At which thickness of a film with (11-20) faces does the surface energy of Zr2AuIrSn2 (R3m) reach 1.984 J/m², within 0.003 J/m²? This section answers the question with r2SCAN+D3(BJ)-ATM calculations in the unnamed code. The set of allowed settings is limited to 4.5, 6.8, 9 and 11.3 Å.

The search begins with a run at 11.3 Å, which gives 2.001 J/m². The first run was made at an extreme setting, and the result was above the target. This leaves settings on one side only. We therefore try 6.8 Å next and obtain 1.975 J/m². Between 6.8 Å and 11.3 Å, the value passes the target. So the next run is at 9 Å, and it yields 1.983 J/m². This meets the tolerance, and the search finishes.